Setting the share of Mo replaced by W to reach a chosen electron affinity in MoS2 (single layer)

We want to find the share of Mo replaced by W at which the electron affinity of MoS2 (single layer) reaches 4.11 eV, within 0.02 eV. We answer this with calculations using LDA in VASP. The runs are limited to 0, 25, 50, 75 and 100 %.

The first run is at 25 %. It gives 4.26 eV. The value is too high. With only one run, we do not know which direction helps. We try 50 % next and get 4.19 eV.

From the last two runs, a straight line puts the target near 79 %. We use 75 %, which is nearest. This gives 4.10 eV. This is within the tolerance of the target, so the search ends.